Worked exercise: from a list of 11 crystals that contain aluminium, identify one with a longitudinal speed of sound of 7.649 km/s, give or take 0.100 km/s. The calculations use SevenNet-l3i5 in SevenNet 0.13.0 and are done one by one. Earlier calculations have provided the volume per atom for every candidate. These are collected in the following table.

```
candidate            volume per atom (Å³)
Nb2Al3C4 (P6_3/mmc)                  11.4
RbAlSiO4 (P6_3)                      15.7
YAlO3 (R32)                          11.7
AlRu2Mo (Heusler)                    14.3
La2ScAlO6 (R3)                       13.6
Sc3AlN4 (C2/m)                       10.9
AlIn2P2N (Imm2)                      20.0
Li2AlGaO4 (C2/m)                      8.8
Y2TiAlO6 (P4/mmm)                    11.0
LuScAlBiO6 (R3)                      12.4
YAl2GaO6 (R3)                        10.4
```

For crystals that contain aluminium, earlier results indicate that the longitudinal speed of sound is mostly lower where the volume per atom is larger. We let this steer the search.

The search opens with YAl2GaO6, which gives 7.512 km/s. To bring the value up, we move to Li2AlGaO4, whose volume per atom of 8.8 Å³ is smaller. Its result is 7.590 km/s. That matches the target of 7.649 km/s, so this crystal is the one sought.